Which of these 9 crystals of two elements has a maximum zone-centre phonon frequency without LO shift of 124.4 cm⁻¹, within 10.0 cm⁻¹? We calculate the maximum zone-centre phonon frequency without LO shift one candidate at a time with MACE-MPA-0 in MACE.

The table gives the known mean atomic mass of each candidate.

| candidate | structure | mean atomic mass (u) |
|---|---|---|
| ZrCo | CsCl type | 75.1 |
| KF | rock salt | 29.0 |
| Ge3Sn | Cmmm | 84.1 |
| AgRu3 | P4/mmm | 102.8 |
| Ag5Sn | R32 | 109.7 |
| NiAs2 | fluorite | 69.5 |
| ZnO | R3m | 40.7 |
| Ta2S5 | Pmm2 | 74.6 |
| SiSn | R-3m | 73.4 |

We lean on earlier results for crystals of two elements, in which a higher mean atomic mass mostly goes together with a lower maximum zone-centre phonon frequency without LO shift.

The first candidate is NiAs2, and it gives 134.6 cm⁻¹. Too high. Going to a higher mean atomic mass, we tried SiSn (73.4 u) and got 354.6 cm⁻¹. Contrary to the rule of thumb, SiSn took us further from the target. Clearly the mean atomic mass doesn't decide everything, and the search goes on. To bring the value down to the target, we chose a crystal with a higher mean atomic mass, namely Ag5Sn at 109.7 u. The result is 133.2 cm⁻¹. That matches the target of 124.4 cm⁻¹, so this crystal is our answer and the search is done.